# Step by step: reaching a chosen mean nearest-neighbour distance in GaInAsP (R3m) by changing the biaxial strain in the (0001) plane

Our question is simple to state: what biaxial strain in the (0001) plane brings the mean nearest-neighbour distance of GaInAsP (R3m) to 2.4947 Å, to within 0.0010 Å? Calculations with r2SCAN in VASP will tell us. Runs are available at 0, +1.2, +2.4 and +3.6 % and at no other settings.

Starting at 0 %, the calculation returns 2.4826 Å. Our current value is too low. Because stretching a crystal usually moves its atoms apart, the next run uses +2.4 %, and the result is 2.4981 Å. With the target between the runs at 0 % and +2.4 %, the natural next step is +1.2 %. There we obtain 2.4914 Å. None of the available settings gives a result within the tolerance. The target of 2.4947 Å falls between the results for +1.2 % and +2.4 %, which are neighbours. The closest is +1.2 %, with 2.4914 Å. Linear interpolation between the two results suggests the target would be met at about +1.8 %.